The target is a lattice parameter a of 5.49 Å for Si3Sn (P2/m), with a tolerance of 0.01 Å. Runs with r2SCAN in VASP are made at different values of the share of Si replaced by P until it is met. The accessible settings are limited to 0, 4.17, 8.33 and 16.67 %.

At 0 %, the first calculation gives 5.72 Å. The first run used an extreme setting, and its value was too high. Only settings on one side therefore remain. The next run uses 4.17 %. It gives 5.68 Å. The right direction is now known, but more is needed. The next run at 8.33 % gives 5.61 Å. Drawing a straight line through the two latest points places the target near 15.5 %. The run is made at 16.67 %, the nearest available setting, and gives 5.49 Å. The target of 5.49 Å is thus met within the tolerance. The search ends after four runs.

The following table summarizes every run in chronological order.

```
share replaced (%)  a (Å)
0                    5.72
4.17                 5.68
8.33                 5.61
16.67                5.49
```